Searching crystals that contain tantalum for a chosen density of states near the Fermi level

We want to find, among 10 crystals that contain tantalum, a crystal whose density of states near the Fermi level is 0.828 states/eV per atom, allowing 0.030 states/eV per atom. The density of states near the Fermi level is calculated for one candidate after another with LDA (VWN) in FLEUR MaX-R8.1. The crystal structures were relaxed beforehand with PBEsol.

The table below lists the known mean atomic mass of each candidate.

| candidate | mean atomic mass (u) |
|---|---|
| TaWMo2C4 (P-6m2) | 76 |
| Ta2Co (I4/mcm) | 140 |
| TaNbCr4 (F-43m) | 80 |
| Ta2WC3 (P-3m1) | 97 |
| Ti2TaC2N (P-3m1) | 52 |
| Ta2Nb3 (R-3m) | 128 |
| TaNbO4 (Cmmm) | 56 |
| Ta3Nb2C5 (R-3m) | 79 |
| Ta2VN3 (P-62m) | 76 |
| Ta2Mo3 (R-3m) | 130 |

For crystals that contain tantalum, earlier results suggest that where the mean atomic mass is higher, the density of states near the Fermi level is mostly higher as well. That points us toward the next candidate.

First we calculate Ta2Mo3 and obtain 0.494 states/eV per atom.

The value falls short, so we go to Ta2Co, whose mean atomic mass of 140 u is higher. We obtain 0.827 states/eV per atom.

This crystal satisfies the requirement, and we can stop after two runs.